Among 10 crystals that contain sulfur, we seek one with a maximum zone-centre phonon frequency without LO shift of 230.9 cm⁻¹ ± 10.0 cm⁻¹, computing candidates in turn with PET-OMat-S using UPET. Earlier calculations give the mean nearest-neighbour distance of each candidate:

| candidate | structure | mean nearest-neighbour distance (Å) |
|---|---|---|
| Sn3TeSeS | Imm2 | 2.931 |
| Pb2SeS | P3m1 | 2.911 |
| WMoSO9 | P2/m | 1.779 |
| ZnSnSeS | P3m1 | 2.528 |
| Au2PbS3 | Cc | 2.375 |
| HfTiS4 | Pc | 2.450 |
| Al2CuAsS2 | I-4m2 | 2.343 |
| Ge8Te4SeS3 | R-3m | 2.829 |
| Cd3HgSeS3 | P3m1 | 2.590 |
| KIrS2 | P-3m1 | 2.612 |

The choice is guided by earlier results for crystals that contain sulfur: those with a larger mean nearest-neighbour distance mostly have a lower maximum zone-centre phonon frequency without LO shift.

1. The first candidate, HfTiS4, gives 373.5 cm⁻¹.
2. Since the value lies above the target, we turn to KIrS2, whose mean nearest-neighbour distance is larger at 2.612 Å. It gives 338.6 cm⁻¹.
3. Too high. A larger mean nearest-neighbour distance is needed, so Ge8Te4SeS3 (mean nearest-neighbour distance 2.829 Å) is calculated, giving 170.4 cm⁻¹.

The search ends without a match. The results so far and the guiding rule place the wanted mean nearest-neighbour distance between 2.612 Å and 2.829 Å, but no untried candidate falls in this interval. The closest result is that of Ge8Te4SeS3, at 170.4 cm⁻¹.